To establish the biaxial strain in the (001) plane that gives PrCdAu2 (Heusler) a mean nearest-neighbour distance of 3.0316 Å, within 0.0009 Å, a series of PBEsol calculations is run in VASP. Calculations are available only at 0, +0.75, +1.5 and +2.25 %.

A first calculation at +2.25 % yields 3.0401 Å.

So far the result is too high. It is known that stretching a crystal usually moves its atoms apart. The search therefore moves to +0.75 %, and the result there is 3.0290 Å.

As the target falls between the values obtained at +0.75 % and +2.25 %, an intermediate run is made at +1.5 %. The result is 3.0337 Å.

Although 3.0316 Å lies between the results for +0.75 % and +1.5 %, which are adjacent among the available settings, both results lie outside the tolerance. The best available setting is therefore +1.5 %, with 3.0337 Å. Linear interpolation between the two gives approximately +1.16 % as the point where the target would be met.